I search 9 sodium-doped crystals for a change in volume per atom of 0.8 %, within 0.1 %. Each candidate gets its own LDA calculation in VASP.

From earlier calculations, the candidates have the following values of distance to the site's neighbours.

\begin{tabular}{lrrr}
\hline
candidate & crystal structure & defect & mean distance to neighbours (Å) \\
\hline
KLaTi2O6 & P4/mmm & Na-doped, cell of 40 atoms & 2.7819 \\
BaTiO3 & Amm2 & Na-doped, +1\% biaxial strain in the (001) plane, cell of 30 atoms & 2.8175 \\
AgAuF4 & I4/mcm & Na-doped, cell of 24 atoms & 2.3775 \\
Mg6ZnCdSe8 & Cmmm & Na-doped, cell of 32 atoms & 2.8114 \\
LiAlO2 & R-3m & Na-doped, cell of 64 atoms & 2.1442 \\
SrAlAg2Sb & I4mm & Na-doped, cell of 25 atoms & 3.4986 \\
CaMg3O8 & R-3 & Na-doped, cell of 48 atoms & 2.2097 \\
TaNbVN3 & P3m1 & Na-doped, cell of 24 atoms & 2.2525 \\
MgO & rock salt & Na-doped, cell of 32 atoms & 2.1886 \\
\hline
\end{tabular}

Among sodium-doped crystals, a larger distance to the site's neighbours mostly goes with a smaller change in volume per atom, according to earlier results. That guides which candidate I try.

For Na-doped BaTiO3, the first candidate, the change in volume per atom comes out at −1.0 %. The result falls short, so a crystal with a smaller distance to the site's neighbours comes next. For Na-doped LiAlO2 (2.1442 Å) I get 1.5 %. From the last two results, a straight line gives about 2.3327 Å for the distance to the site's neighbours. I take Na-doped AgAuF4 (2.3775 Å), the nearest candidate left, and get −1.1 %. Going by a straight line through the last two results, the target lies near a distance to the site's neighbours of 2.2070 Å. The closest remaining candidate is Na-doped CaMg3O8, at 2.2097 Å, which gives 0.8 %. It falls within the tolerance, so this crystal is the one, found after four runs.